**Finding the biaxial strain in the (100) plane that gives FeAs (Pnma) a target in-plane stress**

At which biaxial strain in the (100) plane does the in-plane stress of FeAs (Pnma) reach 0.596 GPa, within 0.100 GPa? Calculations with SevenNet-l3i5 in SevenNet answer this. The available settings are -1.5, -0.75, +0.75 and +1.5 %, and no other values can be run.

Starting at -0.75 %, we obtain -0.768 GPa.

It is known that more stretching needs more tensile stress. Since the value so far is too low, this points the search toward +0.75 %, and that setting gives 0.576 GPa.

This meets the target of 0.596 GPa within the tolerance, and the search ends.